Finding the share of Sc replaced by Hf that gives ScAl2 (cubic Laves) a chosen lattice parameter a

The question here is at which share of Sc replaced by Hf the lattice parameter a of ScAl2 (cubic Laves) reaches 7.574 Å, to within 0.001 Å. We answer it with CHGNet 0.3.0 calculations in the chgnet package. Only a fixed set of settings is available for the runs, namely 0, 6.25, 12.5 and 25 %.

We begin at 25 % and obtain 7.545 Å.

With the starting setting at one extreme and its result too low, the remaining options all lay in one direction. Following that direction, 12.5 % was run next and gave 7.562 Å.

A linear estimate from the last two runs puts the target at roughly 3.7 %. The nearest setting available is 6.25 %, and the run there yields 7.570 Å.

We are closer but not there yet. Continuing in the same direction to 0 %, we find 7.574 Å.

This result meets the target within the tolerance, so we stopped the search at this point.